To determine the biaxial strain in the (0001) plane that gives WMoSeS3 (P3m1) a strain normal to the plane of -0.5 % (within 0.1 %), I performed calculations with GFN1-xTB in tblite. Calculations are available only at the following settings: -3, -1.5, +1.5 and +3 %.

The run at -3 %, with which I began, gives 0.9 %. The value so far is too high. Since a crystal that is stretched in a plane usually gets thinner across it, I move to -1.5 %, which gives 0.4 %. On a linear estimate from the last two runs, the target lies at about +1.2 %. The next run was therefore at +1.5 %, which is as close as the settings allow, and it gives -0.5 %. This meets the target of -0.5 % within the tolerance, which concludes the search.